### Which share of Ge replaced by C gives Si4Ge3Sn (P3m1) the right lattice parameter a

We want to find the share of Ge replaced by C at which Si4Ge3Sn (P3m1) has a lattice parameter a of 5.82 Å, give or take 0.06 Å. To get there, we run PBE in CP2K. Keep in mind that the choices are 0, 33.3, 66.7, 83.3 and 100 %. We can't do a run at any other setting.

Our first run is at 0 %, and it comes out at 6.98 Å. Here the first run already used the outermost setting and landed too high. With only one side left to try, we take 66.7 %, and the result is 6.30 Å.

That moved us toward the target but not all the way, so we push on to 83.3 %. It gives 6.14 Å. We're getting closer, but we need to go further. At 100 % we get 5.85 Å. That lands inside the tolerance around the target of 5.82 Å, so we stop.